For Mg2Si (antifluorite), we look for the pressure at which the mean nearest-neighbour distance equals 2.6951 Å to within 0.0030 Å. Each run uses PBEsol in Quantum ESPRESSO. We can run the calculation at 0, 1.5, 3 and 4.5 GPa, but not at any other setting.

Starting from 1.5 GPa, the calculation returns 2.7153 Å. The value so far is too high. Since pressure usually brings the atoms closer together, the next run moves to 4.5 GPa. It gives 2.6750 Å. A linear estimate from the last two runs puts the target near 3.0 GPa. We run at 3 GPa, the closest available setting, and obtain 2.6940 Å. This is within the tolerance, so the search stops here.